The aim is to find which of 15 films that contain barium has a band gap of 2.01 eV, within 0.10 eV. The band gap is calculated with PBEsol in Quantum ESPRESSO 7.5, one candidate at a time.

For each candidate, the mean nearest-neighbour distance has been computed before. The following table lists these values.

```
candidate       crystal structure                     film  mean nearest-neighbour distance (Å)
BaMnAu2(110)               P4/mmm                    7.3 Å                               2.8388
BaSiN2(001)                  Cmce                   11.3 Å                               1.9595
BaS(110)                        –  11 Å, Ba at the surface                               3.0706
BaSi2(11-20)               P6/mmm                    6.2 Å                               2.7343
Ba2CuO3(001)                 Immm                   12.9 Å                               2.1811
Ba3GaN3(0001)              P6_3/m                    5.7 Å                               2.2161
BaAl2In2(010)                Imm2                    7.1 Å                               2.9203
BaLiTeF(100)               P4/nmm                    4.5 Å                               2.5751
Ba2LaSbO6(010)               C2/m                    6.1 Å                               2.1503
Ba2MgSO6(110)               Fm-3m                    8.2 Å                               1.9420
BaLa2HfO6(001)             P2_1/c                   13.1 Å                               2.1786
BaCr2As2(101)              I4/mmm                    3.8 Å                               2.5801
BaPt(11-20)             NiAs type                   10.0 Å                               2.8627
Ba2YNbO6(110)               Fm-3m                    8.9 Å                               2.1455
Ba2CaB2O6(100)               C2/m                   12.6 Å                               1.7151
```

Previous work on films that contain barium indicates that a larger mean nearest-neighbour distance usually accompanies a smaller band gap. This relation helps decide which candidate to try next. The first calculation, for BaSi2(11-20), yields a band gap of 0.00 eV. The result lies below the target, so the next choice is BaSiN2(001), with a smaller mean nearest-neighbour distance of 1.9595 Å. This gives 2.08 eV. That value is close enough to the target of 2.01 eV, so this crystal is the one sought.